## On the biaxial strain in the (0001) plane required for a given density of AlGa2N3 (P3m1)

The aim is to find the biaxial strain in the (0001) plane at which the density of AlGa2N3 (P3m1) equals 5.097 g/cm³, within a tolerance of 0.020 g/cm³. The calculations use MACE-MPA-0+D3(BJ) in MACE. The set of settings at which calculations were possible is limited to 0, +1.5, +3 and +4.5 %.

The first calculation, at +3 %, gives 4.961 g/cm³. At this stage the result is too low. It is known that stretching a crystal usually lowers its density, and the search therefore moves to 0 %. This setting gives 5.210 g/cm³. Drawing a straight line through the two most recent results suggests about +1.4 %. The run is therefore made at +1.5 %, the nearest available setting, and yields 5.083 g/cm³. This lies within the tolerance around the target of 5.097 g/cm³, and the search ends after three runs.